Using GFN1-xTB in tblite 0.8.0, the bulk modulus of InAs (zinc blende) is calculated at several values of the share of As replaced by P until it comes to 67.6 GPa, within 0.8 GPa. Possible runs are restricted to the settings 0, 25, 50, 75 and 100 %.

Starting at 75 %, the value comes out as 63.9 GPa. This is too low, and one run does not show which way to go, so a second run is made at 25 %. It gives 56.4 GPa. From the last two results, a straight line meets the target at roughly 100 %. The run at 100 %, the closest available, gives 68.0 GPa. Since this lies within the tolerance, the setting is accepted and the search ends.